The goal is a density of 3.72 g/cm³ for GaBP2 (R3m), within 0.02 g/cm³. We change the biaxial strain in the (0001) plane and calculate the density with LAK, using VASP 6.6.1. Only the settings -4.5, -3, -1.5 and 0 % can be used for the runs.

The first run is at 0 %. It gives 3.63 g/cm³.

The value so far is too low. Since stretching a crystal usually lowers its density, we move to −1.5 %. It gives 3.72 g/cm³.

We are close enough to 3.72 g/cm³ now, so we stop. In total we made two runs.